## Finding the biaxial strain in the (001) plane that gives TiWO4 (Pmn2_1) the wanted density

For TiWO4 (Pmn2_1), the task is to tune the biaxial strain in the (001) plane until the density is 7.76 g/cm³ to within 0.01 g/cm³. The calculations were done with PBEsol in CP2K 2026.2. The calculations can only be done at -2, -1, 0, +1 and +2 %. Any answer has to come from that set.

First run: 0 %, giving 7.63 g/cm³. The value so far is too low. Since stretching a crystal usually lowers its density, the next setting to try is -1 %, which gave 7.69 g/cm³.

Going by a straight line through the previous two points, the target should be near -2.2 %. At -2 %, the nearest setting on offer, the result is 7.76 g/cm³. This one is inside the tolerance, which ends the search.